Density of C (diamond) as a function of strain along [111] under uniaxial stress

At which strain along [111] under uniaxial stress does the density of C (diamond) reach 3.658 g/cm³, within 0.008 g/cm³? Calculations with LDA in VASP 6.6.1 answer this. Runs are available only at -2.4, -1.2, 0, +1.2 and +2.4 %.

The run at +2.4 % comes first and gives 3.527 g/cm³. So far the value was too low. The next setting, +1.2 %, lies on the side indicated by the fact that stretching a crystal usually lowers its density. Its result was 3.565 g/cm³.

By a straight line through the two latest values, the target lies at about -1.7 %. At -1.2 %, the nearest setting, the result is 3.642 g/cm³. Since the target was not yet reached, the search goes further to -2.4 %, which gives 3.681 g/cm³. The search ends without a match. The target of 3.658 g/cm³ lies between the results for -2.4 % and -1.2 %, which are adjacent settings. Neither is within the tolerance. The nearer one is -1.2 %, with 3.642 g/cm³, and linear interpolation puts the target at about -1.7 %.